We want the volume per atom of Nb2S5 (I4/mmm) to come to 27.380 Å³, give or take 1.000 Å³, by changing the pressure. Each run is a calculation with PBEsol in GPAW 26.7.0. Only the following settings are available for runs: 0, 2, 4 and 6 GPa.

A first calculation at 0 GPa yields 33.587 Å³. Here pressure lowers the volume per atom. With the value so far too high, that places the next run at 4 GPa, and the result there is 30.829 Å³. We moved in the right direction, but not far enough. The next run, at 6 GPa, gives 24.319 Å³. Between 4 GPa and 6 GPa, which are adjacent settings, the result crosses the target of 27.380 Å³. Neither of them is within the tolerance, however. Of the two, 6 GPa comes closest with 24.319 Å³. Drawing a straight line between the two results, we would expect the target at about 5.1 GPa.